This run series determines the number of layers at which the ionisation energy of InS (P6_3/mmc) reaches 6.15 eV, within 0.03 eV. Each run is a PBE+D3(BJ) calculation in GPAW 26.7.0. The available settings are limited to 1, 2, 3 and 4 layers.

At 1 layer, the first run gives 6.41 eV. The first run used the setting at one end of the range, and its value is too high. Only settings on one side of it remain. The next run uses 3 layers. It gives 5.99 eV.

The results at 1 layer and 3 layers bracket the target. The next run therefore uses 2 layers, which lies between them. It gives 6.13 eV. The target of 6.15 eV is reached within the tolerance. The search stops after three runs.

The runs described above are listed below in chronological order.

```
layers  ionisation energy (eV)
1                         6.41
3                         5.99
2                         6.13
```